Which of 11 crystals of space group Imma has a density of 5.422 g/cm³, within 0.200 g/cm³? To answer this, the density is calculated for one candidate at a time with PBEsol in the unnamed code.

Known values of the mean atomic mass for all candidates appear in the table below.

| candidate | mean atomic mass (u) |
|---|---|
| NiPd | 82.56 |
| KNbWO6 | 45.76 |
| YCu2 | 72.00 |
| YAlO3 | 32.78 |
| CsNbWO6 | 56.18 |
| YMnCo | 67.59 |
| NaNbWO6 | 43.97 |
| AlCuW | 91.46 |
| RbNbWO6 | 50.91 |
| FeRu2Sn3 | 102.35 |
| WMoSi4 | 65.36 |

Previous results show a trend within crystals of space group Imma: a higher mean atomic mass mostly goes with a higher density. The search uses this to choose.

The first candidate is AlCuW, with a calculated density of 11.486 g/cm³.

Since the result exceeds the target, the next candidate is YAlO3, with a lower mean atomic mass of 32.78 u. Its result is 5.403 g/cm³.

With this value inside the tolerance, the search is complete after two runs.